The task is to find, among 8 crystals of space group Pm-3n, one with a density of states near the Fermi level of 1.337 states/eV per atom, to within 0.040 states/eV per atom. Each candidate needs its own PBEsol calculation in SIESTA. You start from structures that were already relaxed with r2SCAN.

You start from the known mean atomic masses of the candidates, listed below.

| candidate | mean atomic mass (u) |
|---|---|
| Cr3Rh | 64.7 |
| Nb3Sb | 100.1 |
| Nb3Pt | 118.4 |
| GaW3 | 155.3 |
| Zr3Au | 117.7 |
| V3Cu | 54.1 |
| V3Ge | 56.4 |
| V3Pd | 64.8 |

Earlier results for crystals of space group Pm-3n show that a higher mean atomic mass mostly goes with a lower density of states near the Fermi level. We use this to choose the next candidate.

You start with GaW3, which gives 0.389 states/eV per atom.

The result lies below the target. You move to a lower mean atomic mass and pick Nb3Sb (100.1 u), which yields 0.612 states/eV per atom.

The value is too low. Next is V3Cu, whose mean atomic mass of 54.1 u is lower, and the result is 1.810 states/eV per atom.

A straight line through the last two results puts the target at a mean atomic mass of about 72.3 u. Of the candidates left, V3Pd comes nearest with 64.8 u, and it gives 1.617 states/eV per atom.

The search ends here without a match. The results so far and the rule that guides the search place the mean atomic mass of the wanted crystal between 64.8 u and 100.1 u, but none of the untried candidates lies in that range. The closest result is that of V3Pd, at 1.617 states/eV per atom.